For AlBN2 (Pmm2), I'm looking for the pressure that gives a volume per atom of 11.35 Å³ ± 0.06 Å³, using PET-OMat-S+D3(BJ) in UPET. The runs are limited to the following settings: 0, 1, 2 and 4 GPa.

At 0 GPa the result is 11.78 Å³. Pressure lowers the volume per atom. Given that the value is too high, 2 GPa is the sensible next setting, and it gives 10.99 Å³.

A straight line through the last two runs reaches the target at about 1.1 GPa. The nearest available setting is 1 GPa, which gives 11.33 Å³. Good enough. The search ends here, after three runs in total.